### Tuning the Fermi velocity of FeNiTe2 (P-3m1) by biaxial strain in the (10-10) plane

Which biaxial strain in the (10-10) plane gives FeNiTe2 (P-3m1) a Fermi velocity of 3.12 ×10⁵ m/s within 0.01 ×10⁵ m/s? Calculations with PBE in VASP answer this. The calculations start from structures that had already been relaxed with PBEsol. Calculations are available only at -4.5, -3, -1.5 and 0 %.

Starting from -4.5 % gives 3.25 ×10⁵ m/s.

Since the first run, at the extreme setting, came out too high, the search can only move in one direction. -1.5 % comes next and gives 3.12 ×10⁵ m/s. The tolerance is met, and the search concludes.